Finding a crystal with a chosen surface energy among films with (010) faces that contain arsenic

Here we have 11 films with (010) faces that contain arsenic, and we look for one with a surface energy of 0.845 J/m², within 0.010 J/m². The surface energy is calculated for one candidate at a time with PET-OMAD-S+D3(BJ) in UPET 0.3.1. Each candidate's mean nearest-neighbour distance is known from earlier calculations, as shown in this table:

<table>
<tr><th>candidate</th><th>crystal structure</th><th>film</th><th>mean nearest-neighbour distance (Å)</th></tr>
<tr><td>Al3In2As4P(010)</td><td>Imm2</td><td>6.2 Å</td><td>2.46</td></tr>
<tr><td>Ga2In3AsP4(010)</td><td>Imm2</td><td>6.1 Å</td><td>2.44</td></tr>
<tr><td>Al3SbAsP(010)</td><td>Cm</td><td>8.2 Å</td><td>2.40</td></tr>
<tr><td>Al4SbAsP2(010)</td><td>Cm</td><td>6.1 Å</td><td>2.39</td></tr>
<tr><td>In3SbAsP(010)</td><td>Imm2</td><td>8.9 Å</td><td>2.60</td></tr>
<tr><td>Ga5SbAs4(010)</td><td>Cm</td><td>4.1 Å</td><td>2.43</td></tr>
<tr><td>Al4SbAs3(010)</td><td>Cm</td><td>8.3 Å</td><td>2.45</td></tr>
<tr><td>Al2Ga4Sb3As3(010)</td><td>Cm</td><td>6.3 Å</td><td>2.49</td></tr>
<tr><td>AlGaInAs3(010)</td><td>Imm2</td><td>6.2 Å</td><td>2.48</td></tr>
<tr><td>GaIn2AsP2(010)</td><td>Imm2</td><td>8.2 Å</td><td>2.46</td></tr>
<tr><td>AlGa2As3(010)</td><td>Imm2</td><td>12.1 Å</td><td>2.42</td></tr>
</table>

We can use a trend seen in earlier results for films with (010) faces that contain arsenic. Those with a larger mean nearest-neighbour distance mostly have a lower surface energy, which tells us where to look. For Al3SbAsP(010), the first one we try, the surface energy is 1.005 J/m². Too high. So we look for a larger mean nearest-neighbour distance and choose Al2Ga4Sb3As3(010), at 2.49 Å. Its result is 0.849 J/m². That is the crystal we wanted. The search ends here.